Finding the shear strain between [001] and [110] at which MgS (rock salt) reaches a target band gap

Target: a band gap of 2.74 eV (tolerance 0.01 eV) for MgS (rock salt), to be reached by adjusting the shear strain between [001] and [110]. Method optB88-vdW, code VASP. The choice of setting is restricted to 0, +1.8, +3.6 and +5.4 %.

The search begins at 0 %, which gives 2.82 eV. Because the first run sat at the edge of the range and its value was too high, the search can only move in one direction. +3.6 % is next and yields 2.64 eV. The last two results, joined by a straight line, reach the target at about +1.6 %. At +1.8 %, the nearest available setting, the result is 2.74 eV. That meets the target of 2.74 eV. Search complete.